## A search among crystals of space group I-42m for a given bulk modulus

This page tracks a search through 12 crystals of space group I-42m for a bulk modulus of 58 GPa within 7 GPa, with each candidate calculated separately in Quantum ESPRESSO 7.5 at the PBEsol level. For each candidate, the volume per atom is known from earlier work, and the table below summarises it.

| candidate | volume per atom (Å³) |
|---|---|
| CaLi2SiO4 | 10.171 |
| Pt4TeS3 | 20.203 |
| ZnAg2SnS4 | 22.172 |
| HfCu2HgS4 | 20.639 |
| GaAl3N4 | 10.694 |
| Al2GaBN4 | 9.363 |
| Rb3TaO8 | 16.469 |
| Cu2HgSiS4 | 18.754 |
| Cu2HgBr4 | 26.572 |
| Cu2HgCl4 | 23.282 |
| Li3VO4 | 10.452 |
| MgCu2SiS4 | 18.223 |

To pick candidates, we rely on what earlier results for crystals of space group I-42m show: those with a larger volume per atom mostly have a lower bulk modulus.

Starting with GaAl3N4, the bulk modulus is 198 GPa. Because the result is too high, we choose Cu2HgBr4 next, whose volume per atom of 26.572 Å³ is larger. Its value is 19 GPa. From a straight line through the previous two points, the target should correspond to a volume per atom near 23.113 Å³. Cu2HgCl4, with 23.282 Å³, is the closest candidate left and comes out at 19 GPa. Below target. The next choice is Cu2HgSiS4, with a smaller volume per atom of 18.754 Å³. Its result is 86 GPa. A linear estimate based on the last two results points to a volume per atom of about 20.646 Å³. Among the candidates still open, HfCu2HgS4 (20.639 Å³) is nearest, giving 79 GPa. That is too high, so a crystal with a larger volume per atom is next: ZnAg2SnS4, whose volume per atom is 22.172 Å³. It gives 67 GPa. The search is closed without a match. In the course of six runs, the computed results and the search rule together indicated that the crystal we want should have a volume per atom between 22.172 Å³ and 23.282 Å³, yet none of the candidates still left to try has a volume per atom in that span. The closest we came was with ZnAg2SnS4, at 67 GPa.